**The in-plane stress of PbSe (rock salt) as a function of biaxial strain in the (001) plane**

At which biaxial strain in the (001) plane does PbSe (rock salt) have an in-plane stress of 1.170 GPa, within 0.300 GPa? Calculations with revTPSS in VASP 6.6.1 provide the answer. We cannot choose the setting freely, because runs are possible only at -2, -1, +1 and +2 %.

We start at -2 % and obtain -3.299 GPa.

Our current result is too low. We know from physics that more stretching needs more tensile stress. This points to +1 % as the next setting, and the calculation gives 1.335 GPa. This is within the tolerance of the target, so the search ends here.